The Young's modulus of 12 crystals of space group Fmm2 is calculated one candidate at a time, with GFN1-xTB in tblite 0.8.0, until one comes within 1.00 GPa of 67.92 GPa. Earlier calculations give the following values of volume per atom for the candidates.

```
candidate,volume per atom (Å³)
Al2Ga2AsP3,22.0
Al2Ga2As3P,22.5
Al2Ga5InSb2P6,23.7
Si2Ge4SnPb,26.6
SiSn3,32.1
Si2GeSn,25.9
Si9Ge2Sn,24.2
Ge3Sn,27.3
Si3Ge,23.7
Si4Ge3Sn,23.8
Ga3InAs2P2,23.6
Si2Ge3Sn3,26.6
```

The choice was guided by a trend found in earlier results for crystals of space group Fmm2: where the volume per atom is larger, the Young's modulus is mostly lower.

1. The first calculation, for Al2Ga2As3P, yields a Young's modulus of 81.08 GPa.
2. The value exceeds the target. The next candidate therefore has a larger volume per atom: Si9Ge2Sn, at 24.2 Å³, which gives 79.44 GPa.
3. Since the result is too high, Si2Ge3Sn3 is chosen next for its larger volume per atom of 26.6 Å³. Its calculated value is 67.47 GPa.

As the result lies within the tolerance, the search ended with this crystal.